## Tuning the maximum atomic orbital moment of Co3Pt2 (P-3m1) by biaxial strain in the (0001) plane

At which biaxial strain in the (0001) plane does the maximum atomic orbital moment of Co3Pt2 (P-3m1) reach 0.101 μB, within 0.001 μB? Calculations with PBEsol+SOC in VASP answer this. The crystal structures were relaxed beforehand with PBEsol. The settings available for runs are -1.5, -0.75, 0, +0.75 and +1.5 %, and no others.

The search begins with a run at 0 %, which gives 0.098 μB. This is too low. One run does not show which way to go. A second run at +0.75 % gives 0.101 μB. The tolerance is met, so the search ends. It took two runs in total.